## A search of crystals that contain rhenium for a chosen density of states near the Fermi level

This entry searches 8 crystals that contain rhenium for one whose density of states near the Fermi level is 0.28 states/eV per atom to within 0.02 states/eV per atom. Candidates are calculated one after another with PBEsol, using VASP.

The mean atomic mass of every candidate is already known and is listed below.

| candidate | structure | mean atomic mass (u) |
|---|---|---|
| IrRe3 | I4/mmm | 187.71 |
| Re3B | Cmcm | 142.36 |
| ZrHfRe2W2 | Imm2 | 168.30 |
| ReW3 | Pm-3n | 184.43 |
| MnAl2RePb2 | P-4m2 | 118.25 |
| Sr2TiReO6 | Fm-3m | 50.53 |
| VReB4 | P-6m2 | 46.73 |
| ReSb4 | P-1 | 134.65 |

For crystals that contain rhenium, earlier calculations indicate that where the mean atomic mass is higher, the density of states near the Fermi level is mostly higher as well. This trend steers the search. The calculation for ZrHfRe2W2, the first candidate, yields a density of states near the Fermi level of 0.64 states/eV per atom. To bring the result down, a crystal with a lower mean atomic mass is needed, and Sr2TiReO6, with a mean atomic mass of 50.53 u, gives 0.42 states/eV per atom. That is too high, so a crystal with a lower mean atomic mass is chosen next: VReB4, whose mean atomic mass is 46.73 u. It gives 0.28 states/eV per atom. The value is close enough to the target of 0.28 states/eV per atom, so the search ends with this crystal.